### Step by step: reaching a chosen lattice parameter c in W3MoSe4S4 (Pm) by changing the share of Se replaced by Te

Our question is simple to state: what share of Se replaced by Te brings the lattice parameter c of W3MoSe4S4 (Pm) to 13.020 Å, to within 0.020 Å? Calculations with MACE-MPA-0+D3(BJ) in MACE will tell us. Runs are available at 0, 25, 50 and 75 % and at no other settings.

The first run, at 0 %, gives 12.853 Å. The value from the first run, made at the end of the range, is too low. The remaining settings all lie on one side, so 25 % comes next. It yields 13.028 Å.

That result is close enough to 13.020 Å, and we can stop. Interpolated between the runs, the setting for exactly 13.020 Å is about 23.9 %.